**Minimum direct gap of ZrHfSe2S2 (single layer) as a function of biaxial strain in its plane**

Problem: at which biaxial strain in its plane does the minimum direct gap of ZrHfSe2S2 (single layer) reach 0.519 eV, within 0.020 eV? Calculations with WC in PySCF answer this. The structures used here are those relaxed with PBE. The set of settings for which results can be obtained is limited to -1, 0, +1 and +2 %.

The first run, at +1 %, gives 0.768 eV. The value lies above the target. With only one run, the direction is unknown, so +2 % is tried next. It yields 0.879 eV. The linear estimate from the last two runs is about −1.2 %. The next run is at the nearest setting, −1 %, and gives 0.522 eV. The tolerance is met, so no further run is needed.

The complete sequence of runs is given in the following table.

| strain (%) | minimum direct gap (eV) |
|---|---|
| 1 | 0.768 |
| 2 | 0.879 |
| −1 | 0.522 |